**A target ionisation energy among films with (001) faces**

Among 13 films with (001) faces, one with an ionisation energy of 4.48 eV is sought, within 0.10 eV. The candidates are calculated one by one with r2SCAN in GPAW. The following values of the band gap were calculated earlier. There is one per candidate.

| candidate | crystal structure | film | band gap (eV) |
|---|---|---|---|
| KNaTe(001) | Pnma | 9.2 Å | 2.3 |
| SnS2(001) | Fd-3m | 7.9 Å | 1.4 |
| MgSe(001) | rock salt | 13.6 Å | 2.5 |
| C(001) | Ia-3 | 4.5 Å, H-capped | 3.3 |
| Si(001) | Ia-3 | 6.7 Å, H-capped | 1.0 |
| Hf2N2O(001) | C2/c | 9.6 Å | 1.0 |
| SiSn(001) | Pmma | 6.1 Å, H-capped | 1.3 |
| MgTiO3(001) | C2/m | 6.4 Å | 3.5 |
| AlSiP3(001) | Pnma | 6.1 Å | 1.4 |
| AlN(001) | rock salt | 10.1 Å | 3.8 |
| PbSe(001) | rock salt | 15.4 Å | 1.0 |
| NaI(001) | rock salt | 12.8 Å | 4.5 |
| PbF2(001) | Pnma | 7.6 Å | 4.9 |

Candidates are chosen with one trend in mind. In earlier results for films with (001) faces, those with a larger band gap mostly show a higher ionisation energy.

The first candidate is MgTiO3(001). Its ionisation energy comes out as 7.10 eV. The result is above the target. The next candidate should have a smaller band gap. That is Si(001), at 1.0 eV, which gives 4.52 eV. The search is complete after two runs. This crystal meets the target.